The search seeks, among 15 crystals that contain aluminium, one with a volume per atom of 29.5 Å³ to within 0.8 Å³, calculating each candidate in turn with PET-MAD-S 1.6+D3(BJ) in UPET. The candidates, with their known mean atomic mass:

| candidate | mean atomic mass (u) |
|---|---|
| Al3GaSbAs3 (R3m) | 62.15 |
| YAlGa2N4 (Pm) | 38.92 |
| ScAlN2 (Pna2_1) | 24.99 |
| Y5AlAs6 (P-6m2) | 76.75 |
| YAl3In2N6 (Cm) | 40.29 |
| Al2CuAgSe4 (I-4) | 67.66 |
| Al2GaInO6 (P-3m1) | 33.45 |
| Al2Ga3InP6 (R3) | 46.98 |
| Sc4Al2GaInN8 (P2/m) | 33.15 |
| AlGa3P4 (P-43m) | 45.01 |
| AlB7P2N6 (Cm) | 15.54 |
| InAlSb2 (R3m) | 96.33 |
| Al4GaSb5 (R3m) | 78.65 |
| AlInCdS4 (R3m) | 54.64 |
| AlB7N8 (Pmm2) | 13.42 |

Candidates are selected according to a trend among crystals that contain aluminium: earlier results show that a higher mean atomic mass mostly goes with a larger volume per atom. For Al2CuAgSe4, the first candidate, the volume per atom comes out as 22.7 Å³. Since the value is too low, Al4GaSb5 follows, with its higher mean atomic mass of 78.65 u. The result is 29.0 Å³. It is thus the crystal sought, found after two runs.